The aim is to identify the biaxial strain in the (10-10) plane for which the mean nearest-neighbour distance of SiC (wurtzite) equals 1.888 Å to within 0.001 Å. This is addressed by calculations with ABINIT at the PBEsol level. The set of settings for which runs are possible is limited to 0, +1.5, +3 and +4.5 %.

The initial run is performed at +3 % and gives 1.893 Å. The last value was found to be too high. This points to the side of 0 %, because stretching a crystal usually moves its atoms apart, and a value of 1.882 Å was obtained with that setting. A linear estimate from the last two runs places the target at about +1.6 %. The calculation is therefore performed at +1.5 %, the closest available setting, and yields 1.888 Å. This result meets the target within the tolerance. The search was accordingly concluded, three runs having been made in all.